Aim: find the pressure at which HfTiO4 (P-4m2) has a lattice parameter a of 3.493 Å (tolerance 0.003 Å). Method: MACE-MPA-0, run in MACE. Possible settings for the runs: 0, 3, 6 and 12 GPa only.

The first calculation, at 6 GPa, comes out at 3.477 Å.

The result is too low, and pressure usually shortens the lattice parameters. Moved to 3 GPa accordingly, which gives 3.492 Å. This is close enough to 3.493 Å, so the search ends here, after two runs.